## Density of crystals of the NiAs type and selection of a candidate

The aim is to identify which of 14 crystals of the NiAs type has a density of 4.0 g/cm³, within 0.2 g/cm³. The density is calculated for one candidate at a time with LDA in CP2K 2026.2. The table below lists the candidates together with their mean atomic mass, which is available beforehand.

| candidate | mean atomic mass (u) |
|---|---|
| ZrSi | 59.65 |
| CrAs | 63.46 |
| CrSb | 86.88 |
| BN | 12.41 |
| FeP | 43.41 |
| SiSn | 73.40 |
| CrP | 41.48 |
| TiSe | 63.42 |
| MoSb | 108.86 |
| CuTe | 95.57 |
| HgSe | 139.78 |
| InP | 72.90 |
| NiTe | 93.15 |
| MnAs | 64.93 |

Among crystals of the NiAs type, a higher mean atomic mass has mostly been found together with a higher density in earlier results, and the search is guided accordingly. A first calculation for NiTe gave a density of 8.8 g/cm³. To bring the value down, the search moved to a lower mean atomic mass: BN, with 12.41 u, gave 3.9 g/cm³. The target of 4.0 g/cm³ is thereby met within the tolerance, and this crystal is identified as the one sought.